## Screening of crystals that contain technetium for a target maximum zone-centre phonon frequency without LO shift

Calculations with PBEsol in VASP are used to find, among 8 crystals that contain technetium, one with a maximum zone-centre phonon frequency without LO shift of 444.34 cm⁻¹ within 20.00 cm⁻¹. Each calculation treats a single candidate.

Earlier calculations provide the mean nearest-neighbour distance for all candidates. These values are collected below.

```
candidate         mean nearest-neighbour distance (Å)
AgTcO4 (I4_1/a)                                 1.844
AlTc2 (I4/mmm)                                  2.599
KTcO4 (I4_1/a)                                  1.890
TlTcO4 (I4_1/a)                                 1.902
RbTcO4 (I4_1/a)                                 1.912
TiTc (CsCl type)                                2.656
TcSi (P2_13)                                    2.380
KTcS4 (I4_1/a)                                  2.315
```

Earlier results for crystals that contain technetium show that those with a larger mean nearest-neighbour distance mostly have a lower maximum zone-centre phonon frequency without LO shift. This guides the choice of the next candidate.

For RbTcO4, the first candidate, the calculation gives 922.67 cm⁻¹. The result exceeds the target. The next candidate is therefore TcSi, whose mean nearest-neighbour distance is larger at 2.380 Å. Its result is 439.32 cm⁻¹. With this result the search among the crystals is complete, after two runs.